Out of 17 strontium-doped crystals that contain oxygen, the search looks for one with a maximum gap near the Fermi level of 5.5 eV ± 0.1 eV. Each candidate is calculated in turn with r2SCAN in VASP.

Earlier calculations give the following values of change in volume per atom for the candidates.

| candidate | crystal structure | defect | change in volume (%) |
|---|---|---|---|
| MgO | rock salt | Sr-doped, cell of 54 atoms | 3.6 |
| InGaZnO4 | R3m | Sr-doped, cell of 28 atoms | 2.9 |
| BaO2 | I4/mmm | Sr-doped, cell of 24 atoms | -1.8 |
| Sc2Si2O7 | C2/m | Sr-doped, cell of 33 atoms | 3.4 |
| La2O3 | P-3m1 | Sr-doped, cell of 30 atoms | 0.4 |
| K3NaCr2O8 | P-3m1 | Sr-doped, cell of 28 atoms | -2.0 |
| Ba2ZrHfO6 | P4/mmm | Sr-doped, cell of 30 atoms | -0.7 |
| La2TaNbO8 | C2 | Sr-doped, cell of 24 atoms | 0.6 |
| K2MoO4 | C2/m | Sr-doped, cell of 28 atoms | -0.9 |
| BaCu2O2 | I4_1/amd | Sr-doped, cell of 30 atoms | -1.9 |
| K3TaO8 | I-42m | Sr-doped, cell of 24 atoms | -0.9 |
| KNO3 | R3m | Sr-doped, cell of 35 atoms | -1.7 |
| LaNbO4 | I4_1/a | Sr-doped, cell of 24 atoms | 0.7 |
| LaCrO3 | R-3c | Sr-doped, cell of 40 atoms | -0.7 |
| Ba2H3NO6 | P-62m | Sr-doped, cell of 24 atoms | -3.8 |
| YClO | P4/nmm | Sr-doped, cell of 24 atoms | 2.5 |
| YTaO4 | P2/c | Sr-doped, cell of 24 atoms | 3.3 |

Among strontium-doped crystals that contain oxygen, a larger change in volume per atom has mostly gone with a larger maximum gap near the Fermi level in earlier results, and the search uses this as a guide.

The first calculation, for Sr-doped K2MoO4, yields 3.6 eV.

Since the result is below target, Sr-doped InGaZnO4 is chosen for its larger change in volume per atom of 2.9 %. It gives 1.9 eV.

Contrary to the tendency assumed, Sr-doped InGaZnO4 gives a result further from the target. Other factors besides the change in volume per atom evidently play a part. Since the result is below target, Sr-doped Sc2Si2O7 is chosen for its larger change in volume per atom of 3.4 %. It gives 4.9 eV.

On a straight line through the last two points, the target corresponds to a change in volume per atom of approximately 3.5 %. The nearest remaining crystal, Sr-doped MgO (3.6 %), gives 5.4 eV.

With this result the target of 5.5 eV is met within the tolerance, and this crystal is therefore the answer.